Which of 15 crystals that contain tungsten has a band gap of 5.01 eV, within 0.10 eV? The band gap is calculated for one candidate at a time with PBE0 in VASP. All structures had first been relaxed with r2SCAN. The properties were then calculated with another method.

For every candidate, the mean atomic mass is already known. It is listed in the table below.

<table>
<tr><th>candidate</th><th>mean atomic mass (u)</th></tr>
<tr><td>WGeO5 (Pm)</td><td>48.07</td></tr>
<tr><td>Hf2WMoO10 (Pm)</td><td>56.91</td></tr>
<tr><td>Al3In3WO12 (R3)</td><td>42.17</td></tr>
<tr><td>WO3 (P4/ncc)</td><td>57.96</td></tr>
<tr><td>WPbO5 (Pm)</td><td>67.29</td></tr>
<tr><td>Sr2MgWO6 (I4/m)</td><td>47.94</td></tr>
<tr><td>WSe3 (P4/ncc)</td><td>105.19</td></tr>
<tr><td>Sr2MgWO6 (P4/mcc)</td><td>47.94</td></tr>
<tr><td>NiWPb2O6 (Fm-3m)</td><td>75.29</td></tr>
<tr><td>Al4In2WO12 (P1)</td><td>37.55</td></tr>
<tr><td>W2MoO9 (Cmmm)</td><td>50.64</td></tr>
<tr><td>WMo2O9 (Cmmm)</td><td>43.31</td></tr>
<tr><td>WMo2Si6 (C222)</td><td>60.47</td></tr>
<tr><td>Al6WO12 (R-3)</td><td>28.30</td></tr>
<tr><td>GaCuW2O8 (P2)</td><td>52.41</td></tr>
</table>

The choice is guided by earlier results for crystals that contain tungsten. In these, the crystals with a higher mean atomic mass mostly have a smaller band gap.

The first calculation is for WGeO5 and gives 3.06 eV. This is too low, so the next candidate should have a lower mean atomic mass. We take Al6WO12, whose mean atomic mass is 28.30 u. It gives 5.32 eV. From the last two results, a straight line points to a mean atomic mass near 31.01 u. Al4In2WO12 is nearest among those left, with 37.55 u, and gives 5.07 eV. No further crystals need to be checked, because this result is within the tolerance. This crystal is the one that was looked for.